I search for the strain along [001] under uniaxial stress that gives B2PN (Cm) a uniaxial stress of -9.5 GPa, within 1.0 GPa. The runs use PBE+D3 in SIESTA. The available runs cover -2.4, -1.2, +1.2 and +2.4 %, with nothing in between.

The first result, at +2.4 %, is 9.8 GPa.

So far the value comes out too high. I choose +1.2 % next because more stretching needs more tensile stress, and it gives 4.8 GPa.

Drawing a straight line through the last two results, I expect the target near -2.2 %. I run the nearest available setting, -2.4 %, and get -9.4 GPa.

This lies within the tolerance, so I stop the search.

I put all the runs described so far into the following table, in the order I made them.

\begin{tabular}{lr}
\hline
strain (\%) & uniaxial stress (GPa) \\
\hline
2.4 & 9.8 \\
1.2 & 4.8 \\
-2.4 & -9.4 \\
\hline
\end{tabular}